**Which of the crystals that contain magnesium has the wanted band gap**

Among 13 crystals that contain magnesium, the question is which has a band gap of 3.397 eV, within 0.100 eV. To answer it, candidates are calculated in turn with TM in VASP 6.6.1. Values of the mean nearest-neighbour distance for all candidates, known from earlier calculations, are given here.

```
candidate,structure,mean nearest-neighbour distance (Å)
MgZrTlIr,F-43m,2.8629
MgS,zinc blende,2.4397
LiMgSb,half-Heusler,2.7144
MgHgPb2As4,I-4,2.6379
MgCuP,P4/nmm,2.4773
Mg3Sb2,P-3m1,2.8665
MgTiGaIr,F-43m,2.6787
MgTe,R3m,2.7813
MgVO3,Cmcm,1.8346
MgCN2,R-3m,1.4697
Mg7Pd3,Im-3m,2.7027
MgO,P4_2/mnm,1.9520
Mg2GaAgTe4,I-42m,2.6793
```

To choose among the candidates, we use what earlier results for crystals that contain magnesium show: a larger mean nearest-neighbour distance mostly comes with a smaller band gap. The search starts with MgTiGaIr, which gives 1.128 eV. Because this is too low, we try MgO, which has a smaller mean nearest-neighbour distance (1.9520 Å), and obtain 3.397 eV. This is close enough to 3.397 eV, so this crystal is the answer to the search.